Target: a band gap of 1.8 eV, within 0.1 eV, for one of 13 crystals that contain lead. Calculations are done one at a time with LDA in GPAW. Structures used here were first relaxed at the PBE level.

The mean atomic mass, already known, is listed for each candidate:

| candidate | mean atomic mass (u) |
|---|---|
| SnPbTeS (Pmmn) | 121 |
| MgHg3Pb2S6 (P4/mmm) | 103 |
| PbTiO3 (P4mm) | 61 |
| ScTaPb2S6 (Pmma) | 83 |
| Pb2Bi (P6/mmm) | 208 |
| BaZr2TiPb2O9 (P3m1) | 62 |
| Ge2PbC (P-6m2) | 91 |
| Sc2ZrPbO6 (Pmn2_1) | 48 |
| ZrSnPb2O6 (Fm-3m) | 72 |
| CsPbICl2 (Pmmm) | 108 |
| PbSbAsO6 (P312) | 56 |
| Ge7Pb5 (P3) | 129 |
| Pb4AsTe2Br (P-1) | 155 |

Earlier results for crystals that contain lead show that those with a higher mean atomic mass mostly have a smaller band gap. This guides the choice. Run 1 is SnPbTeS. Result: 0.0 eV. The result lies below the target. The next candidate therefore has a lower mean atomic mass: PbSbAsO6, at 56 u, which gives 1.9 eV. It meets the target of 1.8 eV. This is the crystal sought.